For YNi2B2C (I4/mmm), we seek the strain along [001] under uniaxial stress at which the volume per atom equals 10.545 Å³ within 0.009 Å³, using PBEsol calculations in Quantum ESPRESSO 7.5. For reference, the available settings are -3, -2, -1 and 0 %, and no others.

The search starts at 0 %, with a result of 10.565 Å³. It is known that stretching a crystal usually gives it more volume. With the current value too high, the next setting to try is -2 %, which yields 10.477 Å³. Since the runs at -2 % and 0 % bracket the target, we try -1 %, which lies between them. The result is 10.522 Å³. The search ends without a match. The target of 10.545 Å³ lies between the results for -1 % and 0 %, two neighbouring settings, but neither is within the tolerance. The closest is 0 %, with 10.565 Å³. A straight line between the two results reaches the target at about -0.5 %.